This search looks for the biaxial strain in the (001) plane that gives GeSnO4 (Cmmm) a volume per atom of 10.50 Å³ ± 0.03 Å³. The runs are made with rigid-ion Morse in LAMMPS. Runs are possible only at -2, -1, 0, +1 and +2 %.

The search begins at 0 %, which gives 10.64 Å³.

So far the value is too high. It is known that stretching a crystal usually gives it more volume. This points to −1 % as the next setting. The result is 10.49 Å³.

The result is close enough to the target. No further runs are needed.

An exact value of 10.50 Å³ would lie at about −0.93 %, by interpolation between the runs.